Here is how I found the share of Cd replaced by Mg at which CdSe (zinc blende) has an effective hole mass of 0.25 mₑ, to within 0.01 mₑ. All runs were done with HSE06 in VASP. The settings open to us are 0, 25, 50, 75 and 100 %, and no other values can be run.

To begin with I tried 25 %, which gave 0.34 mₑ. This was above the target, but with only one run I could not tell which direction to take, so I tried 0 % next and got 0.26 mₑ. Since this lies within the tolerance, the search was complete after two runs.